The aim here is to find at which share of Zn replaced by Cd the lattice parameter c of MgZn5O6 (C2) comes to 6.838 Å, within 0.001 Å. I answer this with PBEsol calculations in VASP 6.6.1. Calculations can be carried out only at the following settings: 0, 20, 60, 80 and 100 %.

My first run used 20 % and gave a value of 6.573 Å. The result is too low, but one point cannot show the direction of change, so I added a run at 80 %. This gave 6.842 Å. The target lies between the results at 20 % and 80 %, so I next ran at 60 %, between the two, and obtained 6.839 Å. With this value inside the tolerance, I stopped the search after three runs in total.